**Tuning the density of Mg3CdF8 (Cmmm) by biaxial strain in the (100) plane**

This section records a search for the biaxial strain in the (100) plane at which the density of Mg3CdF8 (Cmmm) equals 3.653 g/cm³ to within 0.010 g/cm³. All runs used PET-OMat-S in UPET. Only the settings -1.5, 0, +1.5 and +3 % are open to calculation here.

At 0 %, the first run gives 3.733 g/cm³. So far the value is too high. Since stretching a crystal usually lowers its density, I moved to +3 %, which gives 3.569 g/cm³. Drawing a straight line through the last two points puts the target at about +1.5 %. At +1.5 %, the closest available setting, the result is 3.649 g/cm³. This is within the tolerance, so I ended the search here.